We search 13 crystals of space group I4/m for a minimum direct gap of 3.6 eV, within 0.1 eV. Candidates are calculated one by one with PBEsol in GPAW. All crystal structures had been relaxed with PBE before these calculations.

The table gives the known mean atomic mass of each candidate.

\begin{tabular}{lr}
\hline
candidate & mean atomic mass (u) \\
\hline
Sr2TiSnO6 & 43.78 \\
Ca2TaBiO6 & 56.61 \\
Ca2LaTaO6 & 49.60 \\
Sr2ZrHfO6 & 54.09 \\
Mg4ZnO5 & 24.26 \\
TiSnPb2O6 & 67.70 \\
Sr2PtSO6 & 49.84 \\
ZrHfPb2O6 & 78.01 \\
Sr2TaBiO6 & 66.12 \\
HfPbO3 & 86.74 \\
Sr2ZrSnO6 & 48.12 \\
Sr2VBiO6 & 53.12 \\
YAl4N5 & 26.69 \\
\hline
\end{tabular}

For crystals of space group I4/m, earlier results show that a higher mean atomic mass mostly goes with a smaller minimum direct gap. This guides the choice.

We start with YAl4N5, which gives 2.7 eV. The value is too low. Next comes Mg4ZnO5, whose mean atomic mass is lower, at 24.26 u. It gives 3.6 eV. The target was 3.6 eV, and this crystal meets it. We stop after two runs.